**Selecting from crystals that contain scandium by band gap**

Among 11 crystals that contain scandium, we seek one with a band gap of 3.9 eV (within 0.1 eV). Candidates are calculated singly, with rev-vdW-DF2 in VASP 6.6.1, until one meets this.

The following table shows the formation energy of the candidates, as found in earlier calculations.

| candidate | formation energy (eV/atom) |
|---|---|
| Sc2Ge2S5 (P-3m1) | −1.26 |
| ScB2N3 (P6_3/mcm) | −1.04 |
| NaScH2F2 (R3m) | −1.98 |
| Sc2CoIrO6 (P4mm) | −1.78 |
| Sc2Ge2Sb2Te3Se5 (Pm) | −0.67 |
| ScHO2 (R-3m) | −2.72 |
| ScGaGe2Te5 (P3m1) | −0.42 |
| ScBN2 (Pmma) | −0.98 |
| ScB3N4 (Pm) | −1.10 |
| ScSbSe3 (R3m) | −0.98 |
| KScH2F2 (R3m) | −1.99 |

Among crystals that contain scandium, a higher formation energy has mostly gone together with a smaller band gap in earlier results, and this is used to choose among the candidates.

The search begins with ScB2N3, for which the calculation gives 0.8 eV. Since the value falls short of the target, the next candidate should have a lower formation energy. This is ScHO2, at −2.72 eV/atom, which yields 4.0 eV. This is the crystal that was sought, so the search stops after two runs.